For VAlC2 (P6_3mc), the mean nearest-neighbour distance should come to 1.9267 Å, within 0.0009 Å. Calculations with MACE-MPA-0 in MACE determine the thickness of a film with (10-10) faces needed. Calculations are available only at the following settings: 5.7, 8.6, 11.4 and 14.3 Å.

The search begins at 11.4 Å, with a result of 1.9327 Å.

Since the result is too high and one run cannot tell the direction, a second run follows at 14.3 Å. It gives 1.9267 Å. That falls within the tolerance, which ends the search. It took two runs in total.